The aim is to find the strain along [001] under uniaxial stress at which the volume per atom of Al2Ga2AsP3 (Cm) reaches 21.05 Å³, within 0.01 Å³, using PET-OMAD-S calculations in UPET 0.3.1. At present, the calculations can be carried out at 0, +0.5, +1 and +1.5 % only.

The search begins at 0 %, which gives 20.90 Å³. At present the value is too low. Physics tells us that stretching a crystal usually gives it more volume, so +0.5 % comes next. Its result is 20.95 Å³. The linear estimate through the last two points is about +1.50 %. At +1.5 %, the nearest setting available, the result is 21.05 Å³. The search is complete after three runs, since the value meets the tolerance.

For reference, all runs carried out so far are collected here in the order they were made.

```
strain (%)  volume per atom (Å³)
0                          20.90
0.5                        20.95
1.5                        21.05
```